### CdHgTeSe (R3m): transverse strain against strain along [0001] under uniaxial stress

For CdHgTeSe (R3m), the transverse strain depends on the strain along [0001] under uniaxial stress. This search finds the strain along [0001] under uniaxial stress that gives a transverse strain of −0.16 %, within 0.03 %. The calculations are done with PET-OMAD-S in UPET. Calculations are restricted to the settings -1, -0.5, +0.5 and +1 %.

A first calculation is made at −1 %. It returns 0.31 %. The current value is too high. It is known that a crystal that is stretched in one direction usually shrinks across it. The search therefore moves to +0.5 %, which gives −0.16 %. This value lies within the tolerance. The search is complete after two runs.